## Screening of crystals of space group Fmm2 that contain phosphorus for a given lattice parameter a

We sought the crystal among 11 crystals of space group Fmm2 that contain phosphorus whose lattice parameter a is 8.458 Å, within 0.080 Å. The lattice parameter a was calculated for one candidate at a time with PET-OMat-S in UPET. The following table lists the mean atomic mass, which is known for every candidate.

| candidate | mean atomic mass (u) |
|---|---|
| Al3BAs2P2 | 37.9 |
| In8AsP7 | 75.6 |
| Cu2SiP2Cl2 | 41.1 |
| Ga2In2As3P | 78.1 |
| In2CdSnAs2P2 | 84.1 |
| Al2Ga2PN3 | 33.3 |
| AlGa3Sb2P2 | 67.7 |
| Al4Sb2AsP | 57.2 |
| Cu2GeP2Cl2 | 47.5 |
| Al2Ga2As3P | 56.1 |
| AlIn3As2P2 | 72.9 |

For crystals of space group Fmm2 that contain phosphorus, earlier results indicate that the lattice parameter a is mostly larger where the mean atomic mass is higher. The choice of candidates follows this trend. For the first candidate, Al4Sb2AsP, the lattice parameter a came out as 8.369 Å. Since the value was below the target, we chose a crystal with a higher mean atomic mass. The choice was AlIn3As2P2, at 72.9 u, which gave 8.403 Å. It is therefore the crystal that was looked for. The search required two runs.